Question: at which pressure does W3MoSe3S5 (Pm) reach a band gap of 0.607 eV, to within 0.020 eV? The answer comes from rev-vdW-DF2 calculations run in Quantum ESPRESSO. We only have calculations at 0, 2, 4, 6 and 8 GPa, so those are the settings to choose from.

The first run, at 0 GPa, gives 0.901 eV. An extreme setting was tried first. The value there is too high. Only one direction is left open. Setting 4 GPa is run next. It yields 0.675 eV.

A linear estimate from the last two runs points to about 5.2 GPa. We use 6 GPa, the closest setting available, and get 0.596 eV. This lands within the tolerance around the target of 0.607 eV, so no further runs are needed.